This search seeks the pressure for which W3MoO12 (I4mm) has a volume per atom of 13.365 Å³, with a tolerance of 0.050 Å³. Each run is a PET-MAD-S 1.6 calculation performed in UPET 0.3.1. Calculations are available only at the following settings: 0, 3, 6 and 12 GPa.

Starting at 12 GPa, one obtains 12.995 Å³.

The result up to this point is too low. Given that pressure lowers the volume per atom, the setting 3 GPa is examined next. It gives 13.649 Å³.

A straight line through the last two results reaches the target at about 6.9 GPa. The nearest available setting, 6 GPa, gives 13.395 Å³.

The target of 13.365 Å³ is thereby met within the tolerance, and the search stops here.